# Finding the biaxial strain in the (001) plane that sets the strain normal to the plane of CaMgHfGe2 (Cmmm)

This search looks for the biaxial strain in the (001) plane at which the strain normal to the plane of CaMgHfGe2 (Cmmm) comes to 0.8 %, within 0.2 %. Each run uses PBEsol in GPAW 26.7.0. Only the values -2, -1, +1 and +2 % can be sampled in the calculations.

A first run at -2 % yields 1.5 %. The last value was too high. It is known that a crystal that is stretched in a plane usually gets thinner across it. This points to +1 % as the next setting. The run gave -0.8 %. The last two runs, joined by a straight line, point to about -1.1 %. At -1 %, the nearest available setting, the result is 0.7 %. This meets the target of 0.8 % within the tolerance. The search ends.